# Finding the biaxial strain in the (001) plane that gives ZrHf2TiN4 (Pmm2) the mean nearest-neighbour distance we want

We want the biaxial strain in the (001) plane at which the mean nearest-neighbour distance of ZrHf2TiN4 (Pmm2) reaches 2.233 Å, within 0.002 Å, and we find it with PET-MAD-S 1.6 calculations in UPET 0.3.1. The runs are limited to -2, -1, 0, +1 and +2 %, and nothing in between.

Our first try is at 0 %, and it comes out at 2.217 Å. Right now we are too low. Here the physics helps: stretching a crystal usually moves its atoms apart. That points us to +2 %, which gives 2.232 Å. Close enough: the result sits within the tolerance, so the search ends here.